Goal: find the biaxial strain in the (010) plane that gives Bi3SbTe4Se2 (Pm) a strain normal to the plane of 1.02 %, to within 0.10 %. Method: r2SCAN+D3(BJ) in VASP 6.6.1. The available settings are -2, -1, +1 and +2 %. No other values can be run.

First run: −1 %. Result: 0.50 %. We try −2 % next, because the value is too low and a crystal that is stretched in a plane usually gets thinner across it. The run gives 1.05 %. The tolerance is met, and no further run is needed. Interpolated between runs: 1.02 % at about −1.95 %.